The aim is to find, among 11 crystals of space group Pmn2_1, a crystal whose Debye temperature is 388.7 K within 10.0 K. We calculate one candidate after another, using PET-OMat-S in UPET.

For each candidate, the mean nearest-neighbour distance is available from previous calculations and is listed below.

| candidate | mean nearest-neighbour distance (Å) |
|---|---|
| PdPtSi2 | 2.4396 |
| RuSbAs | 2.5396 |
| PdRuSi2 | 2.4271 |
| IrGeP | 2.3726 |
| Cu2PdSn | 2.7082 |
| AuPdGe2 | 2.5833 |
| PtIrSi2 | 2.4198 |
| NiMoSi2 | 2.3856 |
| InNi2Bi | 2.6332 |
| ScNbSi2 | 2.5497 |
| Zn3TeN4 | 2.0015 |

Among crystals of space group Pmn2_1, a larger mean nearest-neighbour distance has mostly gone together with a lower Debye temperature in earlier results. This helps us decide which candidate to try. Starting with PdRuSi2, we get 480.9 K. Too high, so we move to a larger mean nearest-neighbour distance and try AuPdGe2 (2.5833 Å). Its result is 195.1 K. A straight line through the last two results puts the target at a mean nearest-neighbour distance of about 2.4775 Å. Of the candidates left, PdPtSi2 comes nearest (2.4396 Å), and it gives 346.9 K. After three runs, the search stops without finding the crystal. The rule behind the search places its mean nearest-neighbour distance between 2.4271 Å and 2.4396 Å, and no candidate left untried has a value there. The nearest we came was PdPtSi2, with 346.9 K.